Target for Mo10Si3Ge3 (Fmm2): density of 8.884 g/cm³, tolerance 0.009 g/cm³. The setting varied is strain along [100] under uniaxial stress. Calculations use PET-OMat-S in UPET. We can compute at -3.6, -2.4, -1.2 and 0 %, and at no setting in between.

The first calculation, at 0 %, returns 8.812 g/cm³. As stretching a crystal usually lowers its density, a value that is too low calls for a step toward -1.2 %. That run gives 8.878 g/cm³. This result is close enough to 8.884 g/cm³, and the search ends.